## Finding the share of In replaced by Ga that gives ScInN2 (R-3m) the wanted band gap

The question is at which share of In replaced by Ga the band gap of ScInN2 (R-3m) reaches 1.85 eV, within 0.02 eV. We answer it with PBEsol calculations in the unnamed code. The set of possible runs is limited to 0, 33.3, 66.7 and 100 %.

Starting at 100 %, the result is 1.38 eV.
So the opening run was at the edge of the range, and it gave too low a value. There is no room to go further out, which means every remaining candidate is on one side. We take 66.7 % next and get 1.58 eV.
A linear estimate from the last two points puts the target near 22 %. So we go to 33.3 %, the closest available setting, and get 1.73 eV.
If we draw a straight line through the last two runs, it reaches the target at about 7 %. The nearest setting we can use is 0 %, and that gives 1.84 eV.
This result is within the tolerance, which ends the search.